### Finding the biaxial strain in the (010) plane at which TiTaNb2O8 (Pm) has a given volume per atom

We want the volume per atom of TiTaNb2O8 (Pm) to be 12.19 Å³, within 0.03 Å³. The question is which biaxial strain in the (010) plane gives this. Calculations with SevenNet-0 in SevenNet answer it. Only the following settings can be computed: 0, +1.2, +2.4 and +3.6 %.

We start at 0 %. The result is 11.88 Å³. The value so far is too low. We know that stretching a crystal usually gives it more volume. So the next setting is +2.4 %, on the side this points to. It gives 12.21 Å³. The result lies within the tolerance. We are done after two runs. Between the runs, interpolation puts the exact value of 12.19 Å³ at about +2.25 %.